We looked for a crystal with an ionisation energy of 4.09 eV, give or take 0.10 eV, among 12 films that contain oxygen. Candidates were calculated one by one with PBE in VASP 6.6.1. Earlier calculations give the mean nearest-neighbour distance of each candidate, listed below.

```
candidate         crystal structure                    film  mean nearest-neighbour distance (Å)
Mg2ZnCdO4(110)                 P4mm                   6.6 Å                               2.1015
SiGeO4(001)                  P2_1/c                   7.1 Å                               1.7089
TiO2(100)                      Pbcn                   6.9 Å                               1.8470
Be3Se2O(11-20)                    –  11 Å, O at the surface                               1.9463
La2ScAlO6(11-20)                R-3                   8.4 Å                               2.0111
MgZnO2(010)                      Cm                   5.0 Å                               1.9190
HfTiO4(010)                  P2_1/m                   7.3 Å                               1.8817
HfGeO4(100)                   I-4m2                   3.9 Å                               1.8785
KGdSeO(11-20)                   R3m                   5.8 Å                               2.4746
HfSiO4(010)                    Cmmm                  13.1 Å                               1.8571
Na2TeO3(100)                   Pma2                   5.3 Å                               2.1046
Y2HfO5(001)                    Cmcm                  16.3 Å                               2.1056
```

Earlier results for films that contain oxygen show that those with a larger mean nearest-neighbour distance mostly have a lower ionisation energy. This helps decide which candidate to try next.

First up is HfTiO4(010). Its ionisation energy comes out at 7.37 eV.

The result is above the target, so the next candidate should have a larger mean nearest-neighbour distance. KGdSeO(11-20), with 2.4746 Å, comes out at 4.06 eV.

That fits, so the search stops with this crystal.